Screening films with (010) faces for a chosen ionisation energy

I looked among 10 films with (010) faces for an ionisation energy of 5.599 eV, within 0.100 eV. The ionisation energy was calculated for one candidate after another, with PW91 in VASP. Before the calculations, the crystal structures had been relaxed with PBEsol.

I start from the band gaps obtained in earlier calculations, which the table below gives for each candidate.

| candidate | crystal structure | film | band gap (eV) |
|---|---|---|---|
| ZrHfO4(010) | P2_1/m | 7.1 Å | 3.5 |
| Sc2GeTe2Se2(010) | Imm2 | 8.5 Å | 0.6 |
| Ge2SnTe2Se(010) | Cm | 6.3 Å | 0.4 |
| Cu2GeS3(010) | Cc | 16.7 Å | 0.4 |
| CdAs(010) | Pbca | 11.7 Å | 0.5 |
| In3SbAsP(010) | Imm2 | 8.7 Å | 0.7 |
| HfSiO4(010) | Cmmm | 13.0 Å | 1.6 |
| GeSnO4(010) | P2_1/c | 4.6 Å | 2.1 |
| YNbO4(010) | P2/c | 10.8 Å | 3.1 |
| Ge2SiN4(010) | P2_1/m | 7.6 Å | 1.0 |

I relied on a trend seen in earlier results for films with (010) faces: where the band gap is larger, the ionisation energy is mostly higher as well.

1. I started with In3SbAsP(010), which gives 4.713 eV.
2. That is too low, so I turned next to a crystal with a larger band gap: HfSiO4(010), whose band gap is 1.6 eV. It gives 7.274 eV.
3. A straight line through the last two results puts the target at a band gap of about 1.0 eV. Of the remaining candidates, Ge2SiN4(010) comes nearest, at 1.0 eV. It gives 5.961 eV.

After three runs, the search ends without a match. From the results so far and the rule that guided the search, I expected the wanted crystal to have a band gap between 0.7 eV and 1.0 eV, but none of the untried candidates falls in that range. The closest result was that of Ge2SiN4(010), at 5.961 eV.